This section determines the pressure for which Na6CdSn2 (C2/m) has a density of 3.82 g/cm³, with a tolerance of 0.04 g/cm³. The calculations were done with UPET 0.3.1 at the PET-OMat-S level. Permitted settings for the runs: 0, 2, 4 and 6 GPa.

At 4 GPa, the calculated value is 3.61 g/cm³. Pressure raises the density, and the value so far is too low. The next run accordingly uses 6 GPa and yields 3.83 g/cm³. The deviation from the target is within the tolerance, which ends the search.